**Finding a target density among crystals of space group R3 that contain nitrogen**

Which of 15 crystals of space group R3 that contain nitrogen has a density of 10.77 g/cm³, within 0.20 g/cm³? The density is calculated for one candidate at a time with PET-OMAD-S in UPET 0.3.1. Known values of mean atomic mass for the candidates:

```
candidate,mean atomic mass (u)
Pt4As7N,109.9
ScBN2,20.9
Zr3Sn3N8,53.0
Zn2Ge2N3Cl3,42.4
Hf3Ge3N8,61.8
ScAl5N6,22.0
InBN2,38.4
Si3Ge3N8,29.6
Hg2Ge2N3Cl3,69.5
Zr3Ge3N8,43.1
Sc3Al2GaN6,28.5
Ge3Sn3N8,49.0
Zr6CN3,60.1
AlB5N6,13.8
Cd2Ge2N3Cl3,51.8
```

Among crystals of space group R3 that contain nitrogen, a higher mean atomic mass mostly goes with a higher density, according to earlier results. The search uses this. Run 1 is Zr6CN3. Its density is 7.00 g/cm³. Too low. The next choice is Pt4As7N, whose mean atomic mass is higher at 109.9 u. It yields 10.78 g/cm³. This is the crystal that was looked for, after two runs.